### Screening crystals of three elements by bulk modulus

Target: a bulk modulus of 68 GPa, give or take 6 GPa. Candidates: 13 crystals of three elements. Method: PET-MAD-S 1.6 in UPET 0.3.1, one crystal per run. For every candidate, the volume per atom is available from earlier calculations. They are listed below.

\begin{tabular}{lrr}
\hline
candidate & structure & volume per atom (Å³) \\
\hline
Ga5InP6 & P3m1 & 21.112 \\
Ga2AsN & P-4m2 & 16.505 \\
Na3Li3P2 & P3m1 & 19.116 \\
Nb6AuIr & Pm-3 & 17.437 \\
Hg4TeS3 & P3m1 & 28.309 \\
LiSbTe2 & R-3m & 28.282 \\
TaNb5N6 & C2/m & 10.806 \\
Y2Sc5N7 & R-3m & 12.220 \\
LaAlHg2 & Heusler & 24.036 \\
Al4PN3 & Pm & 12.497 \\
AlCu2Ag3 & P2/m & 14.905 \\
WSn2O5 & C2/m & 16.687 \\
Pd2GeSn & Pmn2\_1 & 17.814 \\
\hline
\end{tabular}

Earlier results on crystals of three elements link the two properties. Where the volume per atom is larger, the bulk modulus is mostly lower, and this guides which candidate to try. We start with Y2Sc5N7, which gives 175 GPa. Above target. Next is Ga5InP6, with a larger volume per atom of 21.112 Å³. Result: 75 GPa. Too high. So next a crystal with a larger volume per atom: LaAlHg2, whose volume per atom is 24.036 Å³. It gives 70 GPa. So LaAlHg2 is the answer, with 70 GPa. We needed three runs.